### Screening crystals of three elements for Fermi velocity

Among 13 crystals of three elements, one with a Fermi velocity of 3.348 ×10⁵ m/s within 0.200 ×10⁵ m/s is sought. Candidates are calculated one after another using r2SCAN+D4 in VASP 6.6.1. Values of mean nearest-neighbour distance for the candidates, obtained in earlier calculations, are collected in the table below.

\begin{tabular}{lrr}
\hline
candidate & structure & mean nearest-neighbour distance (Å) \\
\hline
Al2AsP & R-3m & 2.54 \\
In2AsP & R-3m & 2.77 \\
TlAuSe2 & I-4m2 & 2.71 \\
AgInTe2 & P4/mmm & 2.97 \\
Ga2SbN & P-4m2 & 2.19 \\
CsSeN & Amm2 & 2.17 \\
LiMg2Ag & Heusler & 2.86 \\
AgSbSe2 & P4/mmm & 2.80 \\
CsSN & Amm2 & 2.08 \\
TlAgSe2 & I-4m2 & 2.73 \\
AgInTe2 & R-3m & 2.98 \\
CsNO & Amm2 & 1.89 \\
InAgSe2 & R-3m & 2.79 \\
\hline
\end{tabular}

The choice of candidates rests on a trend seen in earlier results for crystals of three elements, where a larger mean nearest-neighbour distance mostly comes with a higher Fermi velocity.

The first candidate is AgInTe2 (R-3m), with a Fermi velocity of 5.762 ×10⁵ m/s. Since the result is too high, TlAuSe2 is chosen next for its smaller mean nearest-neighbour distance (2.71 Å). Its calculation yields 4.065 ×10⁵ m/s. Following a straight line through the two most recent results leads to a mean nearest-neighbour distance near 2.60 Å. The next candidate is therefore Al2AsP, at 2.54 Å, giving 6.957 ×10⁵ m/s. The calculation for Al2AsP contradicts the rule of thumb, moving the result away from the target. Other factors besides the mean nearest-neighbour distance play a role, and the search continues. As the result exceeds the target, the next candidate has a smaller mean nearest-neighbour distance. This is CsNO, at 1.89 Å, which gives 1.774 ×10⁵ m/s. By a linear estimate, the target corresponds to a mean nearest-neighbour distance of about 2.09 Å. CsSN, whose mean nearest-neighbour distance of 2.08 Å is nearest among the remaining candidates, yields 3.056 ×10⁵ m/s. A linear estimate from the last two results puts the target near a mean nearest-neighbour distance of 2.12 Å. The nearest remaining candidate is CsSeN, at 2.17 Å, which yields 3.263 ×10⁵ m/s. With its result inside the tolerance, this crystal is the one sought, and no further candidates are examined.